The biaxial strain in the (110) plane at which the mean nearest-neighbour distance of Li3PS4 (I-42m) reaches 2.2136 Å, within 0.0004 Å, was sought by calculations at the MACE-MPA-0 level with MACE. Only the settings -0.75, 0, +0.75 and +1.5 % can be used for the runs.

At 0 %, a value of 2.2110 Å was obtained in the first run.

So far the result is too low. It is known that stretching a crystal usually moves its atoms apart. Accordingly, +1.5 % is chosen as the next setting, and 2.2139 Å is obtained.

This lies within the tolerance, and the search is ended.

An exact value of 2.2136 Å would, by interpolation between the runs, correspond to about +1.345 %.